This section finds the thickness of a film with (11-20) faces that gives Al3Ir (P6_3/mmc) a surface energy of 1.41 J/m². The tolerance is 0.01 J/m². PET-OMAD-S calculations in UPET are used. The available settings are 4.3, 6.4, 8.6 and 10.7 Å. No other settings can be run.

The first run, at 10.7 Å, gives 1.35 J/m². The first run was at an end of the available range, and the result came out too low. This leaves settings on one side only. The next choice is 6.4 Å, which gives 1.40 J/m². At 6.4 Å, the result of 1.40 J/m² lies within tolerance of the target. The search ends here.